Problem: at which biaxial strain in the (001) plane does the volume per atom of IrO2 (rutile) reach 10.63 Å³, to within 0.02 Å³? This is answered by calculations with PBEsol in the unnamed code. Calculations can only be run at the following settings: 0, +0.8, +1.6 and +2.4 %.

Run 1 at 0 %: 10.51 Å³.

The value so far is too low. Since stretching a crystal usually gives it more volume, the next setting to try is +0.8 %, which gives 10.62 Å³.

This falls within the tolerance, which ends the search.